This entry records a search for the share of Co replaced by In at which CoSi (CsCl type) attains a maximum atomic spin moment of 0.484 μB to within 0.006 μB, using PBEsol in VASP. For this question the available runs cover 0, 3.12, 6.25 and 12.5 % only.

A first calculation at 12.5 % returns 0.001 μB. The opening run sat at the end of the available range and fell short of the target. Only one direction is left to try, so 6.25 % follows, with a result of 0.442 μB. That moved toward the target without reaching it. Going further, to 3.12 %, gives 0.467 μB. Taking a straight line through the previous two runs, the target falls at about 1.0 %, and the closest setting that can be used, 0 %, produces 0.481 μB. The result lies within the allowed deviation from the target, so the search ends after four runs.

The runs described above are listed in the table below in the order in which they were made.

```
share replaced (%)  max. spin moment of an atom (μB)
12.5                                           0.001
6.25                                           0.442
3.12                                           0.467
0                                              0.481
```